Finding the share of Bi replaced by Sb that gives VAlBi (P3_112) a target net spin moment per atom

We look for the share of Bi replaced by Sb that brings the net spin moment per atom of VAlBi (P3_112) to 0.166 μB, allowing a deviation of 0.004 μB. Each run uses PBE in FLEUR. We are restricted to runs at 0, 33.3, 66.7 and 100 %.

At 100 %, the first calculation gives 0.140 μB. Next comes 33.3 %, which gives 0.193 μB. It is chosen because the first run, made at the extreme setting, gave a value that was too low, so only settings on the opposite side are left to try.

A straight line through the last two runs reaches the target at about 67 %. The nearest available setting is 66.7 %, which gives 0.165 μB. This is within the tolerance of the target, so the search ends here.

To close, the runs are gathered in one table, kept in the order in which they were made.

| share replaced (%) | net moment per atom (μB) |
|---|---|
| 100 | 0.140 |
| 33.3 | 0.193 |
| 66.7 | 0.165 |